The task is to determine the share of Sr replaced by Ba at which the longitudinal speed of sound of SrAlSiH (P3m1) reaches 5.009 km/s, within 0.040 km/s. This is addressed by calculations with PET-OMAD-S in UPET 0.3.1. Only the following settings can be evaluated: 0, 33.3, 66.7 and 100 %.

At 0 %, the initial run gives 5.714 km/s. The first run used the setting at one end of the available range, and its result was too high. Only settings on one side therefore remain, and the next run uses 66.7 %. It gives 5.196 km/s. Drawing a straight line through the two most recent results gives an estimate of about 91 %. At 100 %, the nearest setting available, the value is 4.998 km/s. This is within the tolerance of the target, and the search ends.

A summary of the runs, arranged in the order in which they were made, is given in the following table.

```
share replaced (%)  longitudinal speed of sound (km/s)
0                                                5.714
66.7                                             5.196
100                                              4.998
```